# A chosen transverse speed of sound sought among crystals that contain tantalum

Among 13 crystals that contain tantalum, one with a transverse speed of sound of 2.747 km/s within 0.100 km/s is sought. PBEsol calculations in the unnamed plane-wave code, one candidate at a time.

From previous calculations, the candidates have the following volumes per atom:

```json
[
  {"candidate": "ZrHf2TaN4 (I-4m2)", "volume per atom (Å³)": 11.2},
  {"candidate": "Ta2W3C5 (P-6m2)", "volume per atom (Å³)": 10.7},
  {"candidate": "HfTaVN3 (P-6)", "volume per atom (Å³)": 10.8},
  {"candidate": "ZrTaSi2 (P4/mmm)", "volume per atom (Å³)": 17.7},
  {"candidate": "TaV2N3 (P-6m2)", "volume per atom (Å³)": 9.2},
  {"candidate": "Ta2P3 (P-6m2)", "volume per atom (Å³)": 16.4},
  {"candidate": "TaNbAg2O6 (R3)", "volume per atom (Å³)": 12.0},
  {"candidate": "Ta8Ni3Pt (P422)", "volume per atom (Å³)": 15.7},
  {"candidate": "HfTi2TaN4 (Pmm2)", "volume per atom (Å³)": 10.1},
  {"candidate": "TaPt3 (Cu3Au type)", "volume per atom (Å³)": 15.4},
  {"candidate": "TaNbV2C4 (P4/mmm)", "volume per atom (Å³)": 10.0},
  {"candidate": "TaAlRu2 (Heusler)", "volume per atom (Å³)": 14.4},
  {"candidate": "Ta2NbCN2 (Amm2)", "volume per atom (Å³)": 11.4}
]
```

Previous results for crystals that contain tantalum mostly pair a larger volume per atom with a lower transverse speed of sound, and candidates are chosen accordingly. TaNbV2C4 first. Its transverse speed of sound comes out as 4.968 km/s. The value is above the target, so the next candidate has a larger volume per atom. This is Ta2P3 (16.4 Å³), which gives 3.059 km/s. Linear estimate: volume per atom of about 17.4 Å³. Closest remaining candidate ZrTaSi2 (17.7 Å³) gives 2.771 km/s. Done after three runs: ZrTaSi2 reaches 2.771 km/s.